Control of the density of Zr2TiSe5S (Cm) by way of the pressure

At which pressure does the density of Zr2TiSe5S (Cm) reach 5.596 g/cm³, within 0.020 g/cm³? Calculations with PBE+D3(BJ) in VASP are used to find out. Runs can be performed at 0, 1, 2 and 4 GPa and at no other settings.

Starting at 0 GPa, the calculation returns 5.346 g/cm³. The current result is too low, and pressure raises the density. This points to 2 GPa as the next setting. The run there gives 5.609 g/cm³. This is within the tolerance, and the search ends. Exactly 5.596 g/cm³ would correspond, by interpolation, to about 1.90 GPa.